Which of 10 crystals that contain gallium has a longitudinal speed of sound of 4.519 km/s, within 0.200 km/s? Longitudinal speed of sound is calculated one candidate at a time with PET-MAD-S 1.6 in UPET. Each candidate already has a calculated mean nearest-neighbour distance, listed below.

```
candidate     structure  mean nearest-neighbour distance (Å)
Al4GaN5             I-4                                 1.90
AlGa2AsP2          P3m1                                 2.38
AlGa2N3            Immm                                 2.06
GaIn5SbAs5         P3m1                                 2.61
GaInN2           P4/mmm                                 2.23
Ga2In4Sb3As3         C2                                 2.59
Ga2InSb3           Imm2                                 2.68
Al3Ga4N7            R3m                                 1.91
GaIn2AsP2          P3m1                                 2.47
Ga3SbAs2           P3m1                                 2.48
```

The choice is guided by earlier results for crystals that contain gallium: where the mean nearest-neighbour distance is larger, the longitudinal speed of sound is mostly lower.

Run 1 is Ga2In4Sb3As3, with longitudinal speed of sound at 3.902 km/s.

That is too low, so the next candidate has a smaller mean nearest-neighbour distance: Ga3SbAs2, with 2.48 Å. It gives 4.468 km/s.

This crystal meets the target of 4.519 km/s within tolerance. Search ends.